Search of crystals with the rock-salt structure for a wanted maximum zone-centre phonon frequency without LO shift

Among 12 crystals with the rock-salt structure, which one reaches a maximum zone-centre phonon frequency without LO shift of 233.7 cm⁻¹, within 10.0 cm⁻¹? Candidates are calculated one by one with PBE in CP2K 2026.2.

The table below lists the bulk modulus of each candidate, as known from earlier calculations.

| candidate | bulk modulus (GPa) |
|---|---|
| NbN | 309.35 |
| ScP | 98.65 |
| WC | 370.68 |
| LaTe | 56.72 |
| TaC | 328.06 |
| LaP | 74.08 |
| LaSb | 53.45 |
| ScBi | 58.74 |
| LaAs | 66.54 |
| CdO | 124.46 |
| LaBi | 48.67 |
| SrSe | 40.66 |

For crystals with the rock-salt structure, earlier results suggest that a higher bulk modulus usually comes with a higher maximum zone-centre phonon frequency without LO shift, so the choice follows that trend. For SrSe, the first candidate, the calculation gives 126.1 cm⁻¹. Too low. Moving to a higher bulk modulus, the next candidate is CdO at 124.46 GPa, giving 227.2 cm⁻¹. It falls within the tolerance, so the crystal has been found.